The minimum direct gap of SnSeS (P3m1) should come to 1.319 eV, within 0.020 eV. The number of layers that achieves this is sought with PBEsol+D3(BJ)+SOC in GPAW. Structures come from an earlier relaxation with PBE+D3(BJ). Runs are possible only at 1, 2, 3 and 4 layers.

Run one: 4 layers, giving 0.816 eV. Run one took an extreme setting and fell short. Settings on one side are all that is left. Trying 3 layers gives 0.981 eV. The change helped but did not suffice. At 2 layers, further along, the value is 1.131 eV. Going the same way, the search continues at 1 layer. Result: 1.313 eV. Here the search ends, since the result is within the tolerance.